## Searching among crystals that contain copper for a given Debye temperature

Task: among 12 crystals that contain copper, find one with a Debye temperature of 371.67 K ± 8.00 K. Each candidate is calculated separately with PET-OMat-S in UPET. The table gives the known mean atomic mass of every candidate.

| candidate | structure | mean atomic mass (u) |
|---|---|---|
| InTlCu2Se4 | P222_1 | 95.3 |
| Al4CuPd | P4/mmm | 46.3 |
| Fe2CoCu | Pmmm | 58.5 |
| In2NiCu2Ag3 | Amm2 | 92.4 |
| Al2NiCu4 | R3m | 52.4 |
| Ba3Cu2As4 | C2/m | 93.2 |
| Nb2Cu3 | P4/nmm | 75.3 |
| MgCu2SiSe4 | I-42m | 61.9 |
| In2Ni3Cu3Sb2 | Pmm2 | 84.0 |
| CoCuAg | Imm2 | 76.8 |
| NiCuRu2 | R3m | 81.1 |
| CoCu2GeTe4 | I-42m | 96.1 |

The mean atomic mass serves as a guide here, since earlier results for crystals that contain copper show that a higher mean atomic mass mostly comes with a lower Debye temperature.

We start with Nb2Cu3 and obtain 293.45 K.

Too low, so next comes a crystal with a lower mean atomic mass: Fe2CoCu, at 58.5 u. It gives 367.82 K.

That is the crystal sought. Search complete after two runs.